TiAl (P4/mmm): tuning the product of resistivity and mean free path through the pressure

The question is this. At which pressure does the product of resistivity and mean free path of TiAl (P4/mmm) reach 8.849 ×10⁻¹⁶ Ω m², within 0.020 ×10⁻¹⁶ Ω m²? Calculations with PBE in VASP 6.6.1 will answer it. Runs are possible at 0, 1.5, 3 and 6 GPa, and at no other setting.

The first run, at 0 GPa, gives 8.979 ×10⁻¹⁶ Ω m². The value from the first run is too high. That run used the outermost setting, so nothing lies further in that direction. We therefore turn to 1.5 GPa, and obtain 8.839 ×10⁻¹⁶ Ω m². With 8.839 ×10⁻¹⁶ Ω m² at 1.5 GPa, the target is met. The search is finished after two runs.